We're looking through 14 crystals that contain tellurium for an effective hole mass of 0.95 mₑ, with a tolerance of 0.03 mₑ. The effective hole mass of each candidate is calculated with LDA in SIESTA 5.4.2 as we go. Before any of these calculations, the crystal structures had been relaxed with PBE, which is another method.

Here is the minimum direct gap for every candidate, taken from earlier calculations:

```
candidate    structure  minimum direct gap (eV)
Mg2Zn2TeSe3       P3m1                    0.601
NaLiCu2Te2       P-3m1                    0.741
Sc2GeTe2S2       I-4m2                    0.521
MgZnCd2Te4          Cm                    0.868
Tl2CdSnTe4       I-42m                    0.495
In4Te2SeS           Cm                    0.554
MgPb4Te2Se3         Cm                    0.915
LiAuTe            Fddd                    1.669
MgCd3HgTe5        Imm2                    0.422
Mg8Te3Se4S        P3m1                    1.399
ZnCd4Te5          Imm2                    0.490
Pb8Te3Se4S        P3m1                    0.937
Mg2Cd3HgTe6         Cm                    0.696
Mg2Pb2TeSe3       P3m1                    1.738
```

Going by earlier results for crystals that contain tellurium, those whose minimum direct gap is larger mostly have an effective hole mass that is larger. That steers the next pick. The first candidate is Mg2Zn2TeSe3, and it gives 0.41 mₑ. The result lies below the target. The next candidate therefore has a larger minimum direct gap, namely Mg8Te3Se4S at 1.399 eV, and gives 0.53 mₑ. This undershoots. The search turns to Mg2Pb2TeSe3, whose minimum direct gap is larger at 1.738 eV. The result is 0.96 mₑ. So the search is over, since this crystal is the one being looked for.